### A crystal with a chosen band gap among crystals that contain lithium

One candidate at a time, r2SCAN calculations in the unnamed plane-wave code give the band gap of 12 crystals that contain lithium, until one reaches 3.2 eV within 0.1 eV. Known from earlier work, the mean nearest-neighbour distance of each candidate is shown below.

| candidate | mean nearest-neighbour distance (Å) |
|---|---|
| CaLiMg3B3N6 (R-3m) | 1.6793 |
| Li2Te (antifluorite) | 2.8203 |
| Li3N (P6/mmm) | 2.0060 |
| LiCoF4 (P2_1/c) | 1.8973 |
| Li4Mg3Hg (Im-3m) | 2.9106 |
| Li3Y (Fm-3m) | 3.1318 |
| Li3N (ReO3 type) | 1.9308 |
| CaLiSn (P-6m2) | 2.9791 |
| LiAgB2O4 (I-4) | 1.6778 |
| Li8SnO6 (P6_3cm) | 1.9417 |
| NaLiSe2 (P-3m1) | 2.6606 |
| NaLiIn2Se4 (C222_1) | 2.6036 |

Within crystals that contain lithium, earlier results link a larger mean nearest-neighbour distance to a smaller band gap in most cases. This points the search to the next candidate. We begin with CaLiSn. Its band gap comes out as 0.0 eV. Since the value falls short of the target, LiAgB2O4 follows, with a smaller mean nearest-neighbour distance of 1.6778 Å. It yields 3.2 eV. The search stops here, since this crystal meets the requirement. It took two runs.